For Nb5Mn5Si6 (P31m), the pressure is varied until the mean nearest-neighbour distance lies within 0.0020 Å of 2.4658 Å. The mean nearest-neighbour distance at each setting is calculated with PET-OMat-S in UPET. Runs are available only at 0, 2, 4 and 6 GPa.

We begin at 0 GPa and obtain 2.4874 Å.

The last result is too high. Given that pressure usually brings the atoms closer together, the search continues with 4 GPa. The result there is 2.4658 Å.

This meets the target of 2.4658 Å within the allowed deviation. No further runs are needed.